The question here is which pressure brings the density of Bi2AsSeCl (I-4m2) to 7.286 g/cm³, within 0.010 g/cm³. We answer it with TPSS calculations in VASP 6.6.1. Runs are possible at 0, 0.5, 1 and 2 GPa, and at no other settings.

A first calculation at 2 GPa yields 7.530 g/cm³. With the current value too high, we can use a simple physical fact. Pressure raises the density. Following this, the search moves to 0.5 GPa and obtains 7.332 g/cm³.

A straight line through the last two runs reaches the target at about 0.15 GPa. The nearest available setting is 0 GPa, which gives 7.260 g/cm³. The target of 7.286 g/cm³ turns out to lie in a gap between two neighbouring settings, 0 GPa and 0.5 GPa. Neither result is within the tolerance, so no setting qualifies. The closer one is 0 GPa, with 7.260 g/cm³, and a straight-line estimate between them places the target at about 0.18 GPa.